### Selecting one of the crystals that contain titanium by its longitudinal speed of sound

The aim is to find, among 11 crystals that contain titanium, a crystal whose longitudinal speed of sound is 6.53 km/s within 0.10 km/s. Each candidate is calculated in turn with MACE-MPA-0 in MACE 0.3.16. The volume per atom of each candidate is known from earlier calculations. The values are listed below.

| candidate | structure | volume per atom (Å³) |
|---|---|---|
| Zr2TiNbSi4 | Pm | 16.4 |
| Ti2Co3Ag | R-3m | 14.0 |
| Ti2SiGe | Pmc2_1 | 15.4 |
| Ti4C3N | Pm-3m | 10.0 |
| MgTi4CdO8 | F-43m | 11.7 |
| Hf2TiNbS8 | Cmm2 | 21.4 |
| Hf2TiNbO8 | P-1 | 12.2 |
| TiSiSnO6 | P1 | 16.8 |
| CaTiSeO2 | P4/mmm | 16.0 |
| TiAlCo2 | P4/mmm | 12.5 |
| TiNbV2Si8 | Pmm2 | 13.7 |

Earlier results for crystals that contain titanium show that those with a larger volume per atom mostly have a lower longitudinal speed of sound. This guides the choice among the candidates. The first candidate is Ti2Co3Ag, with a longitudinal speed of sound of 5.43 km/s. This result is too low, so the next candidate should have a smaller volume per atom. It is Hf2TiNbO8, with a volume per atom of 12.2 Å³, and gives 6.57 km/s. This crystal meets the target within the tolerance. The search is complete.